To find the biaxial strain in the (001) plane giving SiGe7 (P-4m2) a minimum direct gap of 0.77 eV (tolerance 0.01 eV), a series of GLLB-SC calculations was carried out in GPAW 26.7.0. The crystal structures were relaxed beforehand with r2SCAN. Results can only be obtained for -2.4, -1.6, -0.8 and 0 %.

Starting at 0 %, the result is 0.65 eV. A value below the target from the first run, taken at an end of the range, leaves only one direction open. Next in that direction is -0.8 %, with a result of 0.70 eV. A linear estimate from the last two runs puts the target at roughly -1.92 %. The closest setting available is -1.6 %, and it gives 0.74 eV. The last two runs, joined by a straight line, reach the target at approximately -2.20 %. The next run is therefore at -2.4 %, which gives 0.76 eV. As this is within the tolerance around the target, the search ends.